At which biaxial strain in the (0001) plane does the volume per atom of Se (P3_221) come to 23.85 Å³, within 0.08 Å³? We answer this with calculations using PBE+D3(BJ) in VASP 6.6.1. Calculations were possible only at -3.6, -2.4, -1.2 and 0 %.

We start at 0 %, which gives 24.44 Å³. The value so far is too high. Since stretching a crystal usually gives it more volume, the next setting should lie on the side that corrects this, so we try -2.4 %, which gives 23.60 Å³. Going by a straight line through the last two runs, the target lies at about -1.7 %. So the next run is at -1.2 %, the nearest possible setting, which gives 24.02 Å³. Neither -2.4 % nor -1.2 % brings the result within the tolerance, although the target of 23.85 Å³ lies between the two, and no setting sits between them. The best we can do is -1.2 %, which gives 24.02 Å³. Drawing a straight line between the two results, the target would be reached at about -1.7 %.